**Setting the volume per atom of TiSiO4 (C2) through the biaxial strain in the (001) plane**

Here is the question. At which biaxial strain in the (001) plane does the volume per atom of TiSiO4 (C2) reach 20.617 Å³, within 0.040 Å³? We answer it with PBEsol calculations in the unnamed plane-wave code. The catch is that runs exist for -1, 0, +1 and +2 % and for nothing in between.

The search begins at +1 %, which gives 20.682 Å³. Right now we are too high. From physics, stretching a crystal usually gives it more volume. So the next run should use 0 %. That run gives 20.499 Å³. The search ends without a match. The results for 0 % and +1 % lie on either side of 20.617 Å³. These settings are neighbours, and neither is within the tolerance. +1 % is closest, with 20.682 Å³. Between them, a straight line crosses the target at about +0.6 %.